Which biaxial strain in its plane brings the minimum direct gap of Hf2TiS6 (single layer) to 0.680 eV, give or take 0.004 eV? Runs with vdW-DF in SIESTA settle it. The available runs cover -0.5, 0, +0.5 and +1 % and nothing in between.

A first run at +1 % returns 0.734 eV. An extreme setting was tried first, and the result was too high. The settings on the far side of it do not exist, so the search turns to +0.5 %. This run gives 0.707 eV.

A straight line through the last two runs reaches the target at about 0.00 %. The nearest available setting is 0 %, which gives 0.678 eV. This result falls inside the tolerance, and the search stops here.